The aim is to find the share of Sb replaced by As at which Al2Ga2InSb5 (Cm) has a volume per atom of 26.2 Å³ to within 0.3 Å³. Each run is a PBE calculation in GPAW. Calculations are available only at 0, 20, 60, 80 and 100 %.

Starting from 60 % gives 27.2 Å³. The result is above the target. A run at 20 % shows which way to move, giving 29.8 Å³. A straight line through the two latest results crosses the target at roughly 75 %. With 80 % as the nearest available setting, the run gives 26.0 Å³. This is within the tolerance, so the search ends after three runs.